## Finding the share of Cs replaced by K that gives CsF (rock salt) a chosen lattice parameter a

The question here is at which share of Cs replaced by K the lattice parameter a of CsF (rock salt) reaches 5.7578 Å, within 0.0300 Å. We answer it with PBEsol calculations in the unnamed plane-wave code. The available settings are limited to 0, 25, 50, 75 and 100 %.

The first calculation is done at 25 %. It comes out at 5.8426 Å.

Since the value is too high and one run shows no direction, we add a run at 0 %. It comes out at 5.9555 Å.

The last two runs, joined by a straight line, put the target at roughly 44 %. At 50 %, the closest setting to that, the result is 5.7060 Å.

Neither 25 % nor 50 %, which are neighbours among the settings, gives a result within the tolerance, although the target of 5.7578 Å lies between their results. The closest is 50 %, with 5.7060 Å. A straight line between the two points reaches the target at about 41 %.